### Formation energy screening of crystals that contain selenium

Goal: pick, from 10 crystals that contain selenium, a crystal with a formation energy of −0.3048 eV/atom within 0.0200 eV/atom. The formation energy comes from PBEsol runs in VASP 6.6.1, one candidate at a time. The table below lists the known mean atomic mass of each candidate.

| candidate | structure | mean atomic mass (u) |
|---|---|---|
| Cd3Te2Se | C2/m | 112 |
| RbYSeO | Pmm2 | 67 |
| Pb5Se2S3 | R-3m | 129 |
| Li2HgSiSe4 | Aem2 | 70 |
| Cd4Sb2Se | P-6m2 | 110 |
| CdPb3Te2Se2 | R3m | 143 |
| Y2Si2Se7 | C2/m | 72 |
| Ga2SeS2 | Cc | 57 |
| V2Se5 | Pbam | 71 |
| Zn2SeS | I-42d | 60 |

Among crystals that contain selenium, those with a higher mean atomic mass mostly have a higher formation energy, according to earlier results. We use this to choose the next candidate.

The first candidate is Zn2SeS, with a formation energy of −0.7353 eV/atom.

The value undershoots, so we select Y2Si2Se7, whose mean atomic mass of 72 u is higher. This gives −0.8878 eV/atom.

The value for Y2Si2Se7 goes the wrong way despite its mean atomic mass. The rule of thumb has limits, and the search carries on. To raise the value, we pick a crystal with a higher mean atomic mass, Cd3Te2Se at 112 u. It gives −0.3137 eV/atom.

This crystal satisfies the target of −0.3048 eV/atom within the tolerance, and the search closes after three runs.